The mean nearest-neighbour distance of LuBi (rock salt) depends on the strain along [001] under uniaxial stress. Runs with rev-vdW-DF2 in CP2K are used to find where it comes to 3.0751 Å, within 0.0020 Å. Runs can only be done at -1.5, -1, -0.5 and 0 %. Nothing in between is available.

At 0 %, the first calculation yields 3.1064 Å. So far the result is too high. It is known that stretching a crystal usually moves its atoms apart. This points to −1 % as the next setting, and it gives 3.0753 Å. That is close enough to the target of 3.0751 Å, so the search stops here after two runs.